The question here is at which share of Ba replaced by Sr the band gap of Ba3ZrTi2O9 (P-3m1) reaches 2.27 eV, within 0.01 eV. We answer it with PBE calculations in GPAW 26.7.0. The atomic positions and cell shapes were relaxed in advance, using PBEsol. The available settings are limited to 0, 33.3, 66.7 and 100 %.

The first calculation is done at 66.7 %. It comes out at 2.23 eV. The result falls short of the target, but one point alone gives no direction. A second run at 0 % yields 2.18 eV.

The change took us further from the target, so the next setting is 100 %, on the opposite side. It yields 2.27 eV. This is close enough to the target, and no further runs are needed.